# A search for a target density of Ni3SO6 (R3) by adjusting the biaxial strain in the (0001) plane

Calculations with MACE-MPA-0 in MACE are used to find the biaxial strain in the (0001) plane at which Ni3SO6 (R3) has a density of 5.43 g/cm³, to within 0.01 g/cm³. At settings other than -0.75, 0, +0.75 and +1.5 %, no runs could be done.

The search begins at 0 %, and the result there is 5.38 g/cm³.

Up to this point the value was too low. It is known that stretching a crystal usually lowers its density, so the search moved to -0.75 % and obtained 5.43 g/cm³.

This is within the tolerance, so the search ended after two runs.